For NbB2 (P6/mmm), we look for the strain along [0001] under uniaxial stress at which the Fermi velocity equals 8.37 ×10⁵ m/s to within 0.01 ×10⁵ m/s. Each run uses rev-vdW-DF2 in CP2K. The crystal structures had been relaxed with PBEsol before these calculations. We can run the calculation at -2, -1, 0, +1 and +2 %, but not at any other setting.

A first run at 0 % yields 8.34 ×10⁵ m/s. This is too low, and one run does not show which way to go. A second run at +1 % gives 8.33 ×10⁵ m/s. From the last two runs, a linear estimate gives −3.0 %. At −2 %, the closest available setting, the result is 8.48 ×10⁵ m/s. Since the target falls between the values at −2 % and 0 %, the next run is at −1 %. The result is 8.37 ×10⁵ m/s. This is within the tolerance, so the search stops here.

The runs from this report are summarised below in the order they were made.

```
strain (%),mean Fermi velocity (×10⁵ m/s)
0,8.34
1,8.33
-2,8.48
-1,8.37
```